Finding the biaxial strain in the (001) plane at which SiO2 (C2) attains a chosen density

At what biaxial strain in the (001) plane does SiO2 (C2) reach a density of 2.00 g/cm³, within 0.01 g/cm³? I addressed this with a series of PET-OMAD-S calculations in UPET 0.3.1. Calculations can be carried out only at the following settings: -4.5, -3, -1.5 and 0 %.

My first run used 0 % and gave a value of 1.93 g/cm³.

It is known that stretching a crystal usually lowers its density. As my value so far was too low, I moved to −3 %, where the calculation gave 2.00 g/cm³.

With this value inside the tolerance, I stopped the search after two runs in total.